At which biaxial strain in the (100) plane does the volume per atom of H2C6S2I2O (P-1) come to 16.703 Å³, within 0.020 Å³? Calculations with r2SCAN+rVV10 in the unnamed code are used to answer this. Runs can be performed at -1, -0.5, 0, +0.5 and +1 %, and at no other setting.

A first calculation at 0 % gives 16.605 Å³.

It is known that stretching a crystal usually gives it more volume. As the value was too low, the search moved to +0.5 %, and the result was 16.714 Å³. This meets the target within the tolerance. In total, two runs were needed.